Target: transverse speed of sound of 2.814 km/s, within 0.060 km/s, among 10 crystals that contain iron. Method PBEsol, program GPAW, one candidate per run.

The volume per atom of each candidate, taken from earlier calculations, is listed below.

| candidate | structure | volume per atom (Å³) |
|---|---|---|
| Fe3Au | Cu3Au type | 12.938 |
| Fe3Cu | Cu3Au type | 11.032 |
| Fe3Sn | Cu3Au type | 13.170 |
| Fe3Ag | Cu3Au type | 12.720 |
| FeCo | WC type | 9.961 |
| HfFe2MoSb2 | R3m | 17.196 |
| FeRh | CsCl type | 13.153 |
| TiFe | CsCl type | 12.454 |
| TaFe | CsCl type | 13.976 |
| AlFe | CsCl type | 11.641 |

Among crystals that contain iron, earlier results indicate that a larger volume per atom mostly goes with a lower transverse speed of sound. The choice of candidates was guided by this.

First run, Fe3Cu: transverse speed of sound 3.097 km/s.

The value exceeds the target. A larger volume per atom is chosen, that of TiFe (12.454 Å³), giving 3.881 km/s.

TiFe does not follow the rule of thumb: its result moved away from the target. Factors besides the volume per atom matter. Search continued. To bring the value down, TaFe is calculated (volume per atom 13.976 Å³, larger): 2.325 km/s.

Linear estimate: volume per atom about 13.498 Å³. The closest remaining candidate is Fe3Sn, at 13.170 Å³. Result: 2.812 km/s.

This crystal is the one sought, and the search ends here.